# Finding the biaxial strain in the (001) plane at which TiO2 (I4_1/amd) has the density we want

Which biaxial strain in the (001) plane brings the density of TiO2 (I4_1/amd) to 3.86 g/cm³? We accept anything within 0.01 g/cm³. To find out, we run r2SCAN in the unnamed plane-wave code. The catch is that runs exist for 0, +1, +2 and +3 % and for nothing in between.

First try: +3 %. That gives 3.80 g/cm³. The value came out too low. What we know is that stretching a crystal usually lowers its density. So +2 % is the sensible next step. It gives 3.83 g/cm³.

From a straight line through the last two runs, the target sits at roughly +1.0 %. Running at +1 %, the closest option, gives 3.86 g/cm³. That result falls inside the tolerance. The search ends here, with three runs in total.